**The pressure that gives Sr2Tl2PN (Pmmm) a chosen lattice parameter a**

For Sr2Tl2PN (Pmmm), the lattice parameter a depends on pressure. The aim is a value of 4.4925 Å, within 0.0020 Å. The calculations are done with PBEsol in VASP 6.6.1. The settings at which a calculation may be performed are restricted to 0, 0.5, 1 and 2 GPa.

The search begins at 0 GPa. There the value is 4.5024 Å. So far the result was too high. It is known that pressure usually shortens the lattice parameters. That pointed to 1 GPa as the next setting. The run gave 4.4816 Å. Draw a straight line through the last two results. It meets the target near 0.48 GPa. The closest setting is 0.5 GPa, which gives 4.4918 Å. This result is within the tolerance. In total the search used three runs.